## Density of AlNi2 (P-3m1) as a function of biaxial strain in the (11-20) plane

We want to know the biaxial strain in the (11-20) plane at which AlNi2 (P-3m1) has a density of 7.342 g/cm³, to within 0.010 g/cm³. The runs below were done with LDA in VASP 6.6.1. Calculations are available only at the following settings: -1, 0, +1 and +2 %.

Starting at -1 %, we obtain 7.442 g/cm³. At this point the result is too high. It is known that stretching a crystal usually lowers its density. The search therefore continues with +1 %, and the value becomes 7.255 g/cm³. From a linear estimate based on the last two runs, the target should lie at about +0.1 %. Running at 0 %, the closest available setting, gives 7.348 g/cm³. That is close enough to the target of 7.342 g/cm³, and the search ends after three runs.